## Which strain along [010] under uniaxial stress sets the mean nearest-neighbour distance of Hf3NbO8 (Cmmm) to a given value

Question: at what strain along [010] under uniaxial stress does the mean nearest-neighbour distance of Hf3NbO8 (Cmmm) reach 2.180 Å, within 0.001 Å? I answered this with PBEsol calculations in the unnamed code. Only 0, +1.5, +3 and +4.5 % can be run, and nothing in between.

A first run at +1.5 % yields 2.172 Å. The value so far is too low. Since stretching a crystal usually moves its atoms apart, the next setting to try is +4.5 %, which gives 2.187 Å. The last two runs, joined by a straight line, reach the target at roughly +3.1 %. At +3 %, the nearest possible setting, the result is 2.180 Å. This meets the target within the tolerance. Total: three runs.